Picking one of the crystals that contain selenium by its volume per atom

Among 13 crystals that contain selenium, we look for a volume per atom of 22.13 Å³. Anything within 0.40 Å³ will do. The volume per atom comes from LDA calculations in CP2K, done for one candidate after another.

Below is the known mean atomic mass of each candidate.

```
candidate	mean atomic mass (u)
Hg4PbTe4Se (R3m)	160
Pb4SeS3 (R-3m)	125
InBiTeSe2 (R3m)	122
Bi3SbTe3Se3 (Pm)	137
Na8Se3O (Pm-3m)	36
Mn4PbTe4Se (R3m)	102
Ga4Te2SeS (Pm)	81
Sn4Pb4Te3SeS4 (I4/mmm)	118
YInAg2Se4 (I-4)	92
Sn5Se4S (R-3m)	94
In2CuBiSe2 (I-4m2)	110
Mg3Hg3Te5Se (P3m1)	116
ZrSeS (P3m1)	67
```

For crystals that contain selenium, past results show a trend. When the mean atomic mass is higher, the volume per atom is mostly larger as well. We let this guide the search.

1. Candidate one is Sn4Pb4Te3SeS4, with a result of 27.09 Å³.
2. Above the target, so the next candidate should have a lower mean atomic mass. Ga4Te2SeS, at 81 u, gives 25.82 Å³.
3. Too high, so the next pick has a lower mean atomic mass. That is Na8Se3O, at 36 u, and it comes out at 21.49 Å³.
4. To bring the value up, the next candidate has a higher mean atomic mass: ZrSeS (67 u). The result is 22.37 Å³.

This crystal meets the target, 22.13 Å³, and we stop after four runs.